# Choice of the strain along [1-100] under uniaxial stress for a wanted uniaxial stress in Zr2Hf3N5 (R-3m)

For Zr2Hf3N5 (R-3m), a uniaxial stress of -6.2 GPa is wanted, within 0.6 GPa. The strain along [1-100] under uniaxial stress that gives it is found from PET-OMAD-S calculations in UPET 0.3.1. Only the settings -2, -1, +1 and +2 % are available for runs.

The search is started at +1 %. The result is 3.1 GPa. -2 % is chosen next. The reason is that the current value is too high and more stretching needs more tensile stress. The run at -2 % gives -6.4 GPa. The target of -6.2 GPa is therefore reached within the tolerance. The search stops here. The exact target, -6.2 GPa, is expected at about -1.94 % by interpolation between the runs.